The goal is an ionisation energy of 4.39 eV, within 0.07 eV, among 11 films that contain fluorine. The candidates are calculated one by one with PBE in VASP.

Earlier calculations already give the band gap of each candidate, as listed in the table below.

```
candidate       crystal structure    film  band gap (eV)
LiAgF2(100)                Pmn2_1   7.8 Å           1.27
Na2BrF(110)                P4/mmm   5.6 Å           4.69
HfAlN2F(11-20)              P-6m2  10.0 Å           0.49
Al4As3F3(010)                  Cm   7.9 Å           1.87
Cs2GaAgF6(110)              Fm-3m   6.4 Å           2.75
Cd3Br4F2(100)              I4/mmm   8.1 Å           2.33
Li2ClF(11-20)                P3m1  10.7 Å           5.55
BaGeF6(11-20)                R-3m   7.5 Å           5.74
RbF(001)                rock salt   8.6 Å           4.81
CsNaF2(11-20)                R-3m   7.6 Å           4.66
Na2LiF3(10-10)              P-3m1   5.5 Å           5.71
```

Since earlier results for films that contain fluorine show that those with a larger band gap mostly have a higher ionisation energy, we let the band gap guide which candidate comes next. For Cs2GaAgF6(110), the first candidate, the calculation yields 6.35 eV. The target lies below this value. The next crystal should have a smaller band gap, and LiAgF2(100), at 1.27 eV, is chosen. Its result is 5.96 eV. That is too high, so a crystal with a smaller band gap is next: HfAlN2F(11-20), whose band gap is 0.49 eV. It gives 4.35 eV. This crystal meets the tolerance, and the search closes after three runs.